Crystals that contain mercury selected by effective electron mass

Calculations with r2SCAN in VASP, carried out for one candidate at a time, are used to find which of 12 crystals that contain mercury has an effective electron mass of 0.06 mₑ within 0.01 mₑ.

From earlier calculations, the candidates have the following values of minimum direct gap.

```
candidate           minimum direct gap (eV)
Zn2CdHg2Te5 (Imm2)                      0.5
ZnCdHg2Te4 (Pmm2)                       0.4
MgCdHg2S4 (Pmm2)                        1.0
Zn2HgSe2S (Imm2)                        0.8
Ag2HgSiTe3S (Cm)                        0.6
AlAgHg2S4 (I-42m)                       0.9
Mg2BeCd2HgSe6 (Pm)                      1.5
Mg3Hg2O5 (R-3m)                         1.0
ZnBeHgTe3 (Cm)                          1.3
Zn2CdHg3S6 (P3m1)                       0.6
ZnHg2S3 (P3m1)                          0.4
Mg2ZnCd2HgTe6 (C2)                      1.4
```

In earlier work on crystals that contain mercury, crystals with a larger minimum direct gap were mostly found to have a larger effective electron mass. The search uses this tendency to select candidates.

1. The initial calculation, for ZnBeHgTe3, yields 0.12 mₑ.
2. This is too high, so a crystal with a smaller minimum direct gap is taken next: AlAgHg2S4, whose minimum direct gap is 0.9 eV. It gives 0.14 mₑ.
3. The result for AlAgHg2S4 moved away from the target, contrary to the rule of thumb, so the minimum direct gap does not determine the outcome alone. The search continues. As the result exceeds the target, the next candidate has a smaller minimum direct gap. This is ZnCdHg2Te4, at 0.4 eV, which gives 0.03 mₑ.
4. A linear estimate from the last two results puts the target near a minimum direct gap of 0.5 eV. The nearest remaining candidate is Zn2CdHg2Te5, at 0.5 eV, which yields 0.05 mₑ.

This crystal thus meets the target of 0.06 mₑ within the tolerance and ends the search after four runs.